# Finding the biaxial strain in the (010) plane at which TiTaSi2 (Immm) reaches a set volume per atom

The task is to find the biaxial strain in the (010) plane at which TiTaSi2 (Immm) has a volume per atom of 15.10 Å³, within 0.01 Å³. The runs use MACE-MPA-0 in MACE. Only the following settings are available: 0, +1, +2 and +3 %.

To begin, +3 % is tried, giving 15.31 Å³. Known from physics: stretching a crystal usually gives it more volume. With the current value too high, the search moves to +1 % and obtains 15.21 Å³. Right direction, too short a step: 0 % is tried next and gives 15.10 Å³. This is within the tolerance, so the search ends here.